Dependence of the minimum direct gap of InP (zinc blende) on biaxial strain in the (001) plane

Calculations with PBEsol in VASP 6.6.1 are used to find the biaxial strain in the (001) plane that gives InP (zinc blende) a minimum direct gap of 0.475 eV, with a tolerance of 0.009 eV. Runs are available at -1.5, -0.75, 0, +0.75 and +1.5 % and at no intermediate or further settings.

Starting at 0 %, the calculated value is 0.566 eV. The value is above the target, and the direction of change is not yet known, so a second run is done at −0.75 %, giving 0.575 eV.

The wrong direction was chosen in the last step, so the next setting is +0.75 %. It gives 0.481 eV. Since this is close enough to 0.475 eV, the search is complete.